Picking a crystal with a set density from crystals that contain lithium

The aim is to find, among 12 crystals that contain lithium, a crystal with a density of 6.62 g/cm³ within 0.20 g/cm³. Candidates are calculated one after another with SevenNet-l3i5 in SevenNet.

For every candidate, the mean atomic mass is known in advance and given below.

\begin{tabular}{lrr}
\hline
candidate & structure & mean atomic mass (u) \\
\hline
LiMgF3 & cubic perovskite & 18 \\
LiAl4Cu3O8 & C2 & 27 \\
Li2CuO2 & Immm & 22 \\
LiFeAs & P4/nmm & 46 \\
LiCl & wurtzite & 21 \\
LiSbO3 & R-3 & 35 \\
Li3Zn2SbO6 & C2/m & 31 \\
LiBeCuIr & F-43m & 68 \\
LiTi2O3 & P-3m1 & 25 \\
LiAu2F6 & P321 & 57 \\
LiInO2 & P4/mmm & 38 \\
Rb2LiOs2O6 & R-3 & 59 \\
\hline
\end{tabular}

Earlier results for crystals that contain lithium show that those with a higher mean atomic mass mostly have a higher density. This guides the choice of candidates.

1. First in line is LiAu2F6, with a calculated value of 6.40 g/cm³.
2. To bring the value up, the search moves to a higher mean atomic mass. With 59 u, Rb2LiOs2O6 is chosen, and it gives 6.50 g/cm³.

That matches the target of 6.62 g/cm³, so this is the crystal that was sought.